### Finding the biaxial strain in the (100) plane that gives TiCu (P4/nmm) the wanted in-plane stress

The task is to determine the biaxial strain in the (100) plane that brings the in-plane stress of TiCu (P4/nmm) to 1.7 GPa ± 0.2 GPa, by calculations with PBEsol in GPAW 26.7.0. Calculations are available only at -1, -0.5, +0.5 and +1 %.

A first calculation at +0.5 % yields 0.8 GPa. It is established that more stretching needs more tensile stress. With the value so far too low, the search continues at +1 %. The result is 1.7 GPa. The search ends here, after two runs. The result is within the tolerance.